At which biaxial strain in the (001) plane would the volume per atom of NbCrN (P4/nmm) come to 10.98 Å³, within 0.01 Å³? We answered this with rev-vdW-DF2 runs in VASP 6.6.1. Only the settings -1.5, -1, -0.5 and 0 % were accessible to the calculations.

At -0.5 %, the first result was 11.14 Å³. The value was too high. Since stretching a crystal usually gives it more volume, the next run used -1.5 %, which gave 10.98 Å³. This met the target of 10.98 Å³ within the tolerance after two runs in total.